Here are 10 crystals that contain aluminium. We want one whose band gap comes to 0.88 eV, within 0.10 eV. Candidates are calculated one after another with PBEsol in Quantum ESPRESSO. The geometries used here were relaxed in advance with PBE. For every candidate, the mean atomic mass is already known:

```
candidate  structure  mean atomic mass (u)
Al3Ru2W3        Pmm2                   104
AlGaBN3         P3m1                    25
Ti4Al2CN       P-6m2                    34
ScAlInN3       P-3m1                    38
Sc2AlGaO6         R3                    28
BaAl2SnO6     P4/mmm                    41
Al5GaN6           R3                    24
Ba2AlAs         Amm2                    94
Al2B3PN4        Imm2                    17
Al3CuPt        P-3m1                    68
```

In earlier results for crystals that contain aluminium, those with a higher mean atomic mass mostly had a smaller band gap. This rule shapes which candidate comes next.

The first candidate is Ba2AlAs. Its band gap comes out at 0.00 eV. The result falls short. We turn to a crystal with a lower mean atomic mass: Al3CuPt, at 68 u. Its result is 0.00 eV. This is below the target. A candidate with a lower mean atomic mass should help, and BaAl2SnO6 has one, at 41 u. Its result is 0.00 eV. The result is too low. The next pick is AlGaBN3, with a lower mean atomic mass of 25 u. It returns 3.15 eV. By a linear estimate, the target sits at a mean atomic mass of about 37 u. The best match left is ScAlInN3, whose mean atomic mass is 38 u. The calculation gives 0.92 eV. The result for ScAlInN3 is 0.92 eV, which meets the target of 0.88 eV. The search needed five runs.